Selecting among crystals of space group R3m that contain oxygen by band gap

Using LDA in SIESTA, we calculate the band gap of 12 crystals of space group R3m that contain oxygen one by one until a value of 2.6 eV, within 0.1 eV, is found. The calculations start from structures previously relaxed with PBEsol. The mean atomic mass of each candidate is already known and is listed below.

```
candidate       mean atomic mass (u)
LiNbO3                         29.57
MgSc2O4                        25.46
HfCrNO                         65.12
MgAlInO4                       32.87
ZnCdO2                         52.45
HfFeNO                         66.09
BaSr2Zr2Nb2O12                 45.94
Sc2O3                          27.58
HfSnNO                         81.80
ZnSnO2                         54.02
AlGaHgO4                       51.61
BaSrZr2O6                      50.34
```

Earlier results for crystals of space group R3m that contain oxygen show that those with a higher mean atomic mass mostly have a smaller band gap. This guides the choice of candidates. For MgSc2O4, the first candidate, the band gap comes out as 2.8 eV. To lower the result, we select Sc2O3, with a higher mean atomic mass of 27.58 u. Its value is 2.8 eV. Being above the target, the result calls for a higher mean atomic mass. The next candidate, LiNbO3 at 29.57 u, gives 2.5 eV. It is the crystal that was looked for, and the search ends here.